Control of volume per atom in ZrHfO4 (P2_1/m) by biaxial strain in the (001) plane

This section searches for the biaxial strain in the (001) plane that gives ZrHfO4 (P2_1/m) a volume per atom of 11.22 Å³, with a tolerance of 0.03 Å³. All runs use PBEsol, as implemented in VASP. The available settings are limited to -2, -1, 0, +1 and +2 %.

At 0 %, the first run yields 10.94 Å³. It is known that stretching a crystal usually gives it more volume. With the value so far too low, the search moves to +2 %, which yields 11.21 Å³. This meets the target of 11.22 Å³ within the tolerance, and no further runs are needed.